## Search over strain along [11-20] under uniaxial stress for a chosen uniaxial stress of TaPb2BiO6 (R-3)

A uniaxial stress of −1.1 GPa, within 0.2 GPa, is targeted for TaPb2BiO6 (R-3) by varying the strain along [11-20] under uniaxial stress. All runs were made in CP2K with PBE. Only a fixed set of settings can be used for the runs, namely -2, -1, +1 and +2 %.

Starting at −2 %, the result is −1.9 GPa.

The value so far is too low. Since more stretching needs more tensile stress, the next run uses +1 %, which gives 1.0 GPa.

A straight line through the last two runs reaches the target at about −1.2 %. The nearest available setting is −1 %, which gives −1.0 GPa.

With this, the tolerance is satisfied and the search was stopped.